### Finding the biaxial strain in the (0001) plane at which Ti2AlC (P6_3/mmc) has the desired volume per atom

At what biaxial strain in the (0001) plane does the volume per atom of Ti2AlC (P6_3/mmc) reach 14.27 Å³, within 0.04 Å³? This is determined by calculations with r2SCAN in the unnamed code. Calculations are possible at -2, -1, 0, +1 and +2 % and at no other settings.

The first run, at 0 %, gives 13.85 Å³. It is known that stretching a crystal usually gives it more volume. With the current value too low, this points to +1 % as the next setting, which gives 14.07 Å³. The last two runs, joined by a straight line, point to about +1.9 %. At +2 %, the nearest setting available, the result is 14.29 Å³. The target is 14.27 Å³, and this result falls within the tolerance. The search ends after three runs.